Among 14 films that contain tellurium, a crystal with an ionisation energy of 6.81 eV within 0.09 eV is sought. The ionisation energy is calculated for one candidate at a time, with PBEsol in GPAW 26.7.0. Values of band gap from earlier calculations are available for all candidates. They are given below.

```json
[
  {"candidate": "Ge2SnTe3(010)", "crystal structure": "Cm", "film": "8.5 Å", "band gap (eV)": 0.5},
  {"candidate": "RbTlTe(010)", "crystal structure": "Pnma", "film": "5.1 Å", "band gap (eV)": 1.5},
  {"candidate": "Zn2CdTe3(100)", "crystal structure": "I-4m2", "film": "11.0 Å", "band gap (eV)": 1.5},
  {"candidate": "ZnCdHgTe3(100)", "crystal structure": "Imm2", "film": "4.5 Å", "band gap (eV)": 1.6},
  {"candidate": "In2Te5(100)", "crystal structure": "I4/m", "film": "12.0 Å", "band gap (eV)": 1.0},
  {"candidate": "Bi3SbTe3S3(010)", "crystal structure": "Cm", "film": "4.2 Å", "band gap (eV)": 1.6},
  {"candidate": "KInTe2(101)", "crystal structure": "I4/mcm", "film": "8.3 Å", "band gap (eV)": 1.3},
  {"candidate": "PbTe(110)", "crystal structure": "rock salt", "film": "9.1 Å", "band gap (eV)": 0.8},
  {"candidate": "GeTe2O6(010)", "crystal structure": "P2_1/c", "film": "10.3 Å", "band gap (eV)": 2.5},
  {"candidate": "ZnCd3Te4(010)", "crystal structure": "Cm", "film": "4.5 Å", "band gap (eV)": 2.4},
  {"candidate": "MgTe(10-10)", "crystal structure": "wurtzite", "film": "7.9 Å", "band gap (eV)": 2.5},
  {"candidate": "KNaTe(001)", "crystal structure": "Pnma", "film": "18.5 Å", "band gap (eV)": 1.9},
  {"candidate": "Ge2SnPb3Te6(110)", "crystal structure": "–", "film": "10 Å, Ge at the surface", "band gap (eV)": 0.4},
  {"candidate": "CaMgTe2(11-20)", "crystal structure": "P3m1", "film": "11.8 Å", "band gap (eV)": 2.4}
]
```

Among films that contain tellurium, a larger band gap has mostly gone with a higher ionisation energy in earlier results. The choice of candidate is guided by this. The first candidate is RbTlTe(010), with a calculated ionisation energy of 2.88 eV. A larger band gap is sought because the last value is too low. The candidate GeTe2O6(010) (2.5 eV) is taken and gives 6.86 eV. The crystal sought is thereby found, and no further candidates are examined.